BLYP calculations in SIESTA 5.4.2, done one candidate at a time, are used to find which of 14 crystals that contain hafnium has a density of states near the Fermi level within 0.03 states/eV per atom of 0.43 states/eV per atom. All calculations start from structures previously relaxed with PBEsol.

For all candidates, the mean atomic mass is known in advance:

```
candidate    structure  mean atomic mass (u)
ZrHfVO6           P3m1                    46
HfW3Si4           Pmm2                   105
HfCoW             Fmmm                   140
HfNbSi4           Amm2                    64
Hf2Pd           I4/mmm                   154
Zr3Hf         P6_3/mmc                   113
HfTa3NbC5         I4mm                    87
HfTi2             C2/m                    91
HfTi2CN2          Imm2                    52
ZrHf2Nb2N5         R3m                    70
HfNbO4           P-4m2                    56
Hf4ZnAu           C2/m                   163
HfRh3       Cu3Au type                   122
ZrHfVSe6          P3m1                    88
```

Among crystals that contain hafnium, a higher mean atomic mass has mostly gone with a higher density of states near the Fermi level in earlier results. This guides which candidate to try next. The first candidate is Hf2Pd, and its density of states near the Fermi level comes out as 0.62 states/eV per atom. The value is too high. HfCoW, whose mean atomic mass is lower at 140 u, comes next and gives 0.80 states/eV per atom. This goes against the rule: HfCoW is further from the target, not closer. The mean atomic mass evidently does not decide everything, and the search goes on. Since the result is above the target, the next candidate should have a lower mean atomic mass. We choose HfW3Si4 (105 u), which gives 0.41 states/eV per atom. This crystal meets the target within the tolerance, and no further candidates need to be checked.